This search goes through 10 crystals of four elements to find a maximum zone-centre phonon frequency without LO shift of 665.4 cm⁻¹, within 20.0 cm⁻¹. We calculate the maximum zone-centre phonon frequency without LO shift with PBEsol in VASP 6.6.1 for one crystal at a time.

Earlier calculations give the volume per atom of each candidate, as the following table lists.

| candidate | structure | volume per atom (Å³) |
|---|---|---|
| Mg4CdSe2S3 | R3m | 24.382 |
| ZrHf2TiO8 | Cmmm | 11.923 |
| BaNaZr2O6 | P4/mmm | 14.421 |
| BaSrPI | R3m | 36.248 |
| BaNa4S2Cl2 | P4/mmm | 29.526 |
| BaCaSn2O6 | Fm-3m | 13.548 |
| CaTi2PbO6 | I-42m | 11.594 |
| CsKMnH6 | F-43m | 17.174 |
| Sr2CaMoO6 | Fm-3m | 13.902 |
| NaInGeF6 | F-43m | 15.664 |

Earlier results for crystals of four elements show that those with a larger volume per atom mostly have a lower maximum zone-centre phonon frequency without LO shift, and this guides the choice of the next candidate.

For BaNa4S2Cl2, the first candidate, the calculated maximum zone-centre phonon frequency without LO shift is 320.6 cm⁻¹. This is too low, so the next candidate has a smaller volume per atom: Mg4CdSe2S3, with 24.382 Å³. It gives 380.8 cm⁻¹. Too low, so we pick a crystal with a smaller volume per atom, namely NaInGeF6 at 15.664 Å³. It yields 589.1 cm⁻¹. Joining the last two results by a straight line, we expect the target at a volume per atom of about 12.471 Å³. ZrHf2TiO8, at 11.923 Å³, lies nearest and gives 792.2 cm⁻¹. The last two points, on a straight line, place the target near a volume per atom of 14.259 Å³. We choose BaNaZr2O6, whose volume per atom of 14.421 Å³ comes closest, and obtain 748.0 cm⁻¹. The results collected so far and the rule behind the search point to a volume per atom between 14.421 Å³ and 15.664 Å³. The untried candidates do not reach into this window, so the search closes without a find. Of the crystals computed, NaInGeF6 comes closest, with 589.1 cm⁻¹.